## How the pressure controls the volume per atom of TaNb4N5 (C2/m)

Using VASP and r2SCAN, we look for the pressure at which the calculated volume per atom of TaNb4N5 (C2/m) equals 10.51 Å³, allowing a deviation of 0.02 Å³. For this task, the runs have been set up at 0, 5, 10 and 15 GPa and at no other settings.

At 0 GPa, where we start, the calculation gives 10.83 Å³. Since the value is too high and pressure lowers the volume per atom, there is no need to test settings on the other side. The next run, at 10 GPa, produces 10.51 Å³. This lies within the tolerance of the target, so the search ends here.